The task is to find the strain along [100] under uniaxial stress giving Ba2RuSnO6 (P4/mmm) a mean nearest-neighbour distance of 2.2043 Å, to within 0.0007 Å. Runs are done with PET-OMat-S in UPET 0.3.1. The available settings are limited to -2, -1, 0, +1 and +2 %.

Starting at 0 % gives 2.2161 Å. So far the result is too high, and stretching a crystal usually moves its atoms apart. The search therefore moves to −2 %, giving 2.2045 Å. This meets the target: −2 %, with 2.2045 Å, after two runs.